### Si3N4 (P31c): the biaxial strain in the (10-10) plane required for a given mean nearest-neighbour distance

It was to be found at which biaxial strain in the (10-10) plane the mean nearest-neighbour distance of Si3N4 (P31c) comes to 1.7392 Å, within 0.0006 Å. For this, calculations were run with SevenNet-0 in SevenNet 0.13.0. The answer has to be looked for among -1.5, -1, -0.5 and 0 %, since runs are possible at these settings only.

A first run was made at −0.5 % and gave 1.7358 Å.

So far the value is too low. The next setting, 0 %, was picked on the side indicated by the fact that stretching a crystal usually moves its atoms apart, and it gave 1.7395 Å. That meets the target: at 0 %, a value of 1.7395 Å was obtained, after two runs in total.